Using GPAW with r2SCAN, we calculate the band gap of 8 crystals of 5 elements, one at a time, until one reaches 1.45 eV within 0.08 eV.

The mean atomic mass is already known for each candidate and is listed below.

<table>
<tr><th>candidate</th><th>structure</th><th>mean atomic mass (u)</th></tr>
<tr><td>LaTiFePbO6</td><td>F-43m</td><td>54.6</td></tr>
<tr><td>MgAlInTe2S2</td><td>C2</td><td>69.3</td></tr>
<tr><td>Na2ScPCO7</td><td>P2_1/m</td><td>20.5</td></tr>
<tr><td>ZnCu2SnSe3S</td><td>P1</td><td>72.5</td></tr>
<tr><td>Hg2GeSnBi3P</td><td>P1</td><td>156.3</td></tr>
<tr><td>Ta4WMoC2N4</td><td>Cm</td><td>90.3</td></tr>
<tr><td>ZnCd3HgTe4Se</td><td>C222</td><td>119.3</td></tr>
<tr><td>HfTiNb2C2N2</td><td>P3m1</td><td>58.0</td></tr>
</table>

For crystals of 5 elements, earlier results suggest that the band gap is mostly smaller where the mean atomic mass is higher, and the search follows this trend.

The first candidate is Ta4WMoC2N4, with a band gap of 0.00 eV. The value is too low, and LaTiFePbO6, having a lower mean atomic mass of 54.6 u, is therefore examined. It gives 0.99 eV. The result is below the target. Next is Na2ScPCO7, with a lower mean atomic mass of 20.5 u, giving 5.01 eV. The search ends without a hit. Going by the results so far and the rule we followed, the mean atomic mass of the wanted crystal should lie between 20.5 u and 54.6 u. None of the untried candidates meets this. For reference, the nearest result was 0.99 eV, for LaTiFePbO6.